### Searching among crystals that contain sulfur for a given maximum atomic spin moment

Among 8 crystals that contain sulfur, we look for one whose maximum atomic spin moment comes to 0.61 μB, allowing 0.10 μB. The maximum atomic spin moment is obtained with WC in SIESTA 5.4.2, candidate by candidate. Earlier calculations give the volume per atom of each candidate, as listed in the following table.

| candidate | structure | volume per atom (Å³) |
|---|---|---|
| Rb2Co3S4 | Fmmm | 21.184 |
| MnS | R-3m | 16.218 |
| MnHgSeS | P3m1 | 25.461 |
| Co3Ge2S2 | R-3m | 13.419 |
| CuSO4 | F-43m | 20.373 |
| Co3Bi2S2 | C2/m | 17.482 |
| BaCrTeS | Pmm2 | 27.820 |
| Zr2HfVS8 | C222 | 21.386 |

For crystals that contain sulfur, earlier results link a larger volume per atom to a larger maximum atomic spin moment in most cases. The choice of the next candidate follows this rule. A first calculation, for Rb2Co3S4, yields a maximum atomic spin moment of 0.91 μB. Being too high, the value points to a smaller volume per atom. Accordingly, CuSO4 (20.373 Å³) is calculated next, giving 0.54 μB. Since this falls within the tolerance, the search is complete and this crystal is the answer.